# TiNb3N4 (R-3m) and the pressure needed for a target density

We look for the pressure that brings the density of TiNb3N4 (R-3m) to 7.705 g/cm³, within 0.007 g/cm³, using r2SCAN+rVV10 calculations in VASP. Each candidate setting must come from this list: 0, 1.5, 3 and 6 GPa.

At 0 GPa, the calculation returns 7.649 g/cm³. So far the result is too low, and physics points the way: pressure raises the density. The search therefore tries 1.5 GPa and obtains 7.684 g/cm³. Drawing a straight line through the two latest points puts the target near 2.4 GPa. At 3 GPa, the nearest setting we can use, the value is 7.719 g/cm³. The search ends without a match. Settings 1.5 GPa and 3 GPa sit next to each other and their results enclose the target of 7.705 g/cm³, but each falls outside the tolerance. The best available is 3 GPa, giving 7.719 g/cm³. Interpolating linearly between the two puts the target at roughly 2.4 GPa.